Calculations with rVV10 in VASP are used to identify which of 11 crystals of four elements reaches a volume per atom of 30.14 Å³, within 0.70 Å³, by taking the candidates one at a time.

We already have the mean atomic mass for all candidates, and it is listed below.

| candidate | structure | mean atomic mass (u) |
|---|---|---|
| ReWTe2S2 | P3m1 | 114.89 |
| InBiTe2Se | R3m | 131.59 |
| Ga3GeBiTe7 | P3m1 | 115.33 |
| AlGaIn2Se4 | I-42m | 80.28 |
| Cd4Te2SeS | Pmm2 | 101.98 |
| Re2TeSeS2 | P3m1 | 107.19 |
| H4SeCN2 | P-42_1m | 15.38 |
| Ti2NbSe2S4 | P3m1 | 52.76 |
| NbWTeSe3 | P3m1 | 106.88 |
| Hf2SiGeO8 | I-4m2 | 48.81 |
| HfMoN2F2 | P-4m2 | 56.74 |

In earlier results for crystals of four elements, a higher mean atomic mass has mostly been accompanied by a larger volume per atom. We use this trend to decide which of the candidates to examine.

Our first calculation is for ReWTe2S2, and it returns a volume per atom of 22.33 Å³. Since the value lies below the target, we turn to a crystal with a higher mean atomic mass, namely InBiTe2Se with 131.59 u, and obtain 32.50 Å³. A straight line through the last two results puts the target at a mean atomic mass of about 127.71 u. Of the candidates left, Ga3GeBiTe7 comes nearest, at 115.33 u, and it gives 30.21 Å³. With that, the search is over, since this crystal matches the target within the tolerance after three runs.